We have 12 crystals that contain carbon. We want one whose transverse speed of sound is 4.43 km/s, give or take 0.07 km/s. Candidates are calculated one by one with PBEsol in the unnamed code. We start from the mean atomic mass, which is known for all candidates:

| candidate | structure | mean atomic mass (u) |
|---|---|---|
| V4C3 | Cmmm | 34 |
| V2AlC | R3m | 35 |
| ZrTaCN | P3m1 | 75 |
| Ta3VC4 | Pm-3m | 80 |
| Zr2Mo2SiC3 | P6_3mc | 55 |
| MgMnC2O6 | R-3 | 20 |
| Si7GeC8 | P3m1 | 23 |
| VW2MoC4 | Pmm2 | 70 |
| ZrHf3CN3 | Amm2 | 85 |
| TaW2CN2 | Amm2 | 98 |
| Lu2C | R-3m | 121 |
| MoGeC2 | R3m | 48 |

Among crystals that contain carbon, a higher mean atomic mass mostly goes with a lower transverse speed of sound. We use this to choose the next candidate.

Our first choice is Si7GeC8. The calculation gives 7.08 km/s.

Too high. The next candidate should have a higher mean atomic mass. We take ZrHf3CN3 (85 u), which gives 3.84 km/s.

Drawing a straight line through the last two results suggests a mean atomic mass of about 74 u. Next is ZrTaCN, which comes nearest with 75 u. It returns 3.94 km/s.

That is too low. So we pick a crystal with a lower mean atomic mass: Zr2Mo2SiC3, whose mean atomic mass is 55 u. It gives 4.47 km/s.

This crystal meets the target of 4.43 km/s. The search is complete.